Search for a target density of states near the Fermi level among elemental crystals

Calculations with revPBE+D3(BJ) in CP2K 2026.2, carried out for one candidate at a time, are used to find which of 9 elemental crystals has a density of states near the Fermi level of 0.51 states/eV per atom within 0.01 states/eV per atom. The table below lists the mean nearest-neighbour distance of each candidate, taken from earlier calculations.

```
candidate	structure	mean nearest-neighbour distance (Å)
Ag	fcc	2.864
Ag	hcp	2.866
Sn	fcc	3.348
Cd	hcp	2.946
La	hcp	3.723
Au	fcc	2.881
Tl	hcp	3.405
In	hcp	3.297
Al	fcc	2.773
```

Earlier results for elemental crystals show that those with a larger mean nearest-neighbour distance mostly have a higher density of states near the Fermi level. This trend guides the choice of candidates.

1. The initial calculation, for In, yields 0.48 states/eV per atom.
2. The value lies below the target. The search therefore moves to Sn, with a larger mean nearest-neighbour distance of 3.348 Å, and obtains 0.51 states/eV per atom.

This crystal is therefore the one sought, and the search ends.